Crystals that contain selenium: a search by maximum zone-centre phonon frequency without LO shift

Among 11 crystals that contain selenium, which one has a maximum zone-centre phonon frequency without LO shift of 263.57 cm⁻¹, within 10.00 cm⁻¹? I find out with N12 calculations in VASP 6.6.1, one crystal at a time.

The mean atomic mass of each candidate is already known and listed below.

| candidate | mean atomic mass (u) |
|---|---|
| AlCd2AuSe4 (I-42m) | 96 |
| MgAu2GeSe4 (I-42m) | 101 |
| MgCu2GeSe4 (I-42m) | 67 |
| InCuSe2 (I-42d) | 84 |
| CdSe (zinc blende) | 96 |
| PbSe (rock salt) | 143 |
| LiAlCd2Se4 (I-42m) | 72 |
| Sb2SeO2 (I4/mmm) | 71 |
| VSe2 (rutile) | 70 |
| As2SeO2 (I4/mmm) | 52 |
| AlCd2AgSe4 (I-42m) | 84 |

To pick candidates, I rely on what earlier results show for crystals that contain selenium: those with a higher mean atomic mass mostly have a lower maximum zone-centre phonon frequency without LO shift.

I begin the search with PbSe and obtain 11.35 cm⁻¹. This is too low, so I take a crystal with a lower mean atomic mass next: AlCd2AuSe4, whose mean atomic mass is 96 u. It gives 338.87 cm⁻¹. A straight line through the last two results puts the target at a mean atomic mass of about 107 u. Of the candidates left, MgAu2GeSe4 comes nearest (101 u), and it gives 267.86 cm⁻¹. It matches the target of 263.57 cm⁻¹ within the tolerance, so this is the crystal I was looking for.